# Locating the strain along [010] under uniaxial stress that sets the band gap of Ge5Te3SeS (Cm)

The aim was to find the strain along [010] under uniaxial stress that brings the band gap of Ge5Te3SeS (Cm) to 0.817 eV, within 0.020 eV. The calculations used HSEsol in VASP 6.6.1. Structural relaxation was carried out earlier with a separate method, PBE. Runs can be performed at 0, +1, +2 and +3 %, and at no other setting.

The initial run at +3 % resulted in 0.665 eV. At the end of the range, the first run fell short of the target. This leaves only settings on one side as candidates. We therefore turn to +2 %. It gives 0.770 eV.

The last run approached the target but did not reach it. The next run, further along at +1 %, yielded 0.877 eV. No available setting meets the tolerance. The results for +1 % and +2 %, two adjacent settings, lie on either side of 0.817 eV. The better of these is +2 %, giving 0.770 eV. Interpolating linearly between them, the target would be reached at about +1.6 %.